### Locating a target volume per atom for ScN (rock salt) by varying the biaxial strain in the (001) plane

The question is at which biaxial strain in the (001) plane the volume per atom of ScN (rock salt) reaches 11.647 Å³, to within 0.030 Å³. Calculations with Quantum ESPRESSO 7.5 at the PW91 level are used to answer it. Calculations are, however, available only at 0, +1.2, +2.4 and +3.6 %, so the answer must be drawn from these settings alone.

A first calculation at 0 % produces 11.462 Å³.
Because stretching a crystal usually gives it more volume, a value that is too low indicates which side of the range to explore. The next run, at +1.2 %, yields 11.665 Å³.
This agrees with the target of 11.647 Å³ to within the tolerance, and the search ends after two runs.
Interpolation indicates that exactly 11.647 Å³ lies at about +1.09 %.